**The thickness of a film with (11-20) faces that gives Mg3HgSe2S2 (P3m1) a chosen band gap**

The target is a band gap of 2.1 eV for Mg3HgSe2S2 (P3m1), with a tolerance of 0.1 eV. The setting varied is the thickness of a film with (11-20) faces. Each run uses r2SCAN+D3(BJ) in VASP 6.6.1. All calculations start from structures that r2SCAN had already relaxed. Runs were possible only at the settings 4.1, 6.2, 8.3 and 10.4 Å.

The first run, at 8.3 Å, gives 2.4 eV.
This is too high. One run does not show which direction to go, so a second run is made at 4.1 Å. It gives 3.0 eV.
That step led away from the target. So the next setting is 10.4 Å, in the opposite direction. The result is 2.1 eV.
This value meets the target of 2.1 eV within the tolerance. The search is complete.